### Tuning the volume per atom of Hf4CoP (P4/mcc) by varying the strain along [001] under uniaxial stress

At what strain along [001] under uniaxial stress does the volume per atom of Hf4CoP (P4/mcc) reach 17.50 Å³, to within 0.01 Å³? We answer this with calculations using r2SCAN in VASP. The set of available settings is limited to -2.25, -1.5, -0.75 and 0 %.

Starting at 0 %, we obtain 17.72 Å³. The current value is too high, and stretching a crystal usually gives it more volume. This points towards -1.5 %, where the result is 17.57 Å³.

From a straight line through the two most recent points, the target lies near -2.20 %. At -2.25 %, the nearest available setting, the result is 17.51 Å³. That is within the tolerance, so the search finishes after three runs.